Search over biaxial strain in its plane for a set mean nearest-neighbour distance in SnSb2Te4 (single layer)

Target: a mean nearest-neighbour distance of 3.071 Å for SnSb2Te4 (single layer), within 0.001 Å. The setting varied is biaxial strain in its plane, and each run uses PET-MAD-S 1.6 in UPET. Runs can be performed only at 0, +0.75, +1.5 and +3 %.

A first run at 0 % yields 3.065 Å. So far the value is too low. It is known that stretching a crystal usually moves its atoms apart. Accordingly, +0.75 % is tried next and gives 3.071 Å. That meets the target of 3.071 Å within the tolerance, and the search stops after two runs.